**Mean nearest-neighbour distance of TiTaO4 (Cmmm) as a function of pressure**

The aim here is to find the pressure at which TiTaO4 (Cmmm) has a mean nearest-neighbour distance of 1.991 Å, within 0.002 Å. The mean nearest-neighbour distance was calculated with SevenNet-l3i5 in SevenNet. Only the settings 0, 2.5, 5, 7.5 and 10 GPa are accessible in these calculations.

The search begins at 0 GPa, with a result of 2.018 Å. At this point the value is too high. It is known that pressure usually brings the atoms closer together. Following this, we chose 2.5 GPa, which gives 2.012 Å. Fitting a straight line to the last two points gives an estimate of about 11.3 GPa. The next run is at the nearest available setting, 10 GPa, and gives 1.983 Å. The linear estimate based on the last two runs is about 7.9 GPa. At 7.5 GPa, the nearest setting available, the result is 1.992 Å. This value is close enough to the target of 1.991 Å, and no further runs are needed.